Here's a search through 12 crystals of four elements for a band gap of 1.023 eV (tolerance 0.050 eV). Each band gap is an SOGGA calculation in VASP 6.6.1, done one candidate at a time. The atomic positions and cells were relaxed with r2SCAN first, and the calculations here were run on those structures. These are the candidates, along with their mean atomic mass, which is already known:

```
candidate,structure,mean atomic mass (u)
Y2InCu3O6,C2/m,48
ZnSiAsP,I2_12_12_1,50
MgSiAsP,I2_12_12_1,40
Li4Nb4SO7,Cm,34
CaCuAuSn2,Cm,108
CdSiAsP,I2_12_12_1,62
Zr4Ag4Si5Ge3,I-42m,72
V3Al2WC2,P3m1,52
CaCuAuSn2,P-1,108
CaCuAuSn2,P1,108
ZnCu2GeS4,I-42m,49
Li4Nb4S7O,Cm,40
```

Among crystals of four elements, the earlier data show mean atomic mass and band gap mostly moving in opposite directions: a higher mean atomic mass usually means a smaller band gap. The choice of candidates follows that.

1. The first calculation is for CaCuAuSn2 (Cm). It gives 0.000 eV.
2. Too low. Moving to a lower mean atomic mass, the next candidate is CdSiAsP (62 u), which gives 1.073 eV.

This crystal fits 1.023 eV, which means the search is over after two runs.